# Searching crystals that contain cadmium for a set band gap

We searched 13 crystals that contain cadmium for a band gap of 1.13 eV within 0.08 eV, running GLLB-SC in GPAW on one candidate at a time. Before these calculations, the crystal structures were relaxed with r2SCAN.

Below is the mean atomic mass of each candidate, which was known before the search.

| candidate | structure | mean atomic mass (u) |
|---|---|---|
| Cd6Te4SeS | P3 | 108.0 |
| Zn2BeCdTe2Se2 | Cmm2 | 83.2 |
| In2CdS4 | I-4 | 67.2 |
| Cd4Bi6ICl | C2 | 155.5 |
| MgCdSe2 | R-3m | 73.7 |
| Y2CdS4 | spinel | 59.8 |
| ZnCd2SeS2 | Imm2 | 72.2 |
| ZnCd2TeSe2 | P3m1 | 96.0 |
| ZnCd5Te6 | P3m1 | 116.1 |
| Cd6SeS5 | Cm | 76.1 |
| Zn3CdTe4 | P-43m | 102.4 |
| Mg3Zn3Cd2S8 | Cmm2 | 46.9 |
| Mg2Cd3Hg3Te8 | P222 | 125.5 |

For crystals that contain cadmium, a higher mean atomic mass had mostly come with a smaller band gap in earlier results, so the search followed that trend.

We started with MgCdSe2, which gave 1.66 eV. The value exceeded the target, so we moved to a higher mean atomic mass and took ZnCd2TeSe2 (96.0 u), which gave 1.23 eV. From a straight line through the two latest results, the target lay near a mean atomic mass of 101.2 u. We took Zn3CdTe4, at 102.4 u, and obtained 1.69 eV. Contrary to the rule of thumb, Zn3CdTe4 took the result further from the target. The mean atomic mass alone did not decide the outcome, and we continued. To bring the value down, we picked Mg2Cd3Hg3Te8, with a higher mean atomic mass of 125.5 u, and obtained 1.11 eV. With this result the crystal was identified, and the search was complete.